### Searching films with (001) faces for a target electron affinity

Among 12 films with (001) faces, we look for one with an electron affinity of 1.3 eV within 0.1 eV, calculating the electron affinity with PBEsol in Quantum ESPRESSO 7.5 for one candidate at a time.

Earlier calculations give the mean nearest-neighbour distance of each candidate, as the following table lists.

| candidate | crystal structure | film | mean nearest-neighbour distance (Å) |
|---|---|---|---|
| Hf2N2O(001) | C2/c | 4.8 Å | 1.97 |
| TiO2(001) | P4_2/mnm | 4.4 Å | 1.86 |
| SrHfO3(001) | Pnma | 11.5 Å | 2.10 |
| GaAlN2(001) | – | 8 Å, Al at the surface | 2.03 |
| Sc3Al2N5(001) | Immm | 15.2 Å | 2.07 |
| CaSe(001) | rock salt | 8.8 Å | 2.90 |
| NaIO4(001) | I4_1/a | 14.7 Å | 1.91 |
| CsI(001) | rock salt | 15.3 Å | 3.78 |
| Hg2P3Cl(001) | C2/c | 3.7 Å | 2.36 |
| YVO4(001) | I4_1/a | 8.3 Å | 1.81 |
| KCl(001) | rock salt | 12.4 Å | 3.10 |
| ScNbO4(001) | P2/c | 7.6 Å | 1.91 |

Earlier results establish a rule that holds for films with (001) faces: as the mean nearest-neighbour distance rises, the electron affinity mostly falls. This rule steers the search.

The search starts at Hg2P3Cl(001), whose electron affinity is 3.4 eV.

This is too high, so we turn to a crystal with a larger mean nearest-neighbour distance: KCl(001), with 3.10 Å, which gives 1.2 eV.

KCl(001) meets the target with 1.2 eV, after two runs.